To find the share of As replaced by P that brings the lattice parameter a of Al2SbAs (P3m1) to 4.1803 Å (tolerance 0.0040 Å), we ran a series of PET-MAD-S 1.6 calculations in UPET. Only the settings 0, 33.3, 66.7 and 100 % are accessible in the present set of runs.

The first run, at 66.7 %, gives 4.1272 Å. Being too low, the result alone does not indicate the way to go, so we tried 33.3 % next and obtained 4.1534 Å.

Because the previous step did not go far enough, the next run was at 0 %. It gives 4.1797 Å. Since this result is within the tolerance, no further runs were needed. In total, the search took three runs.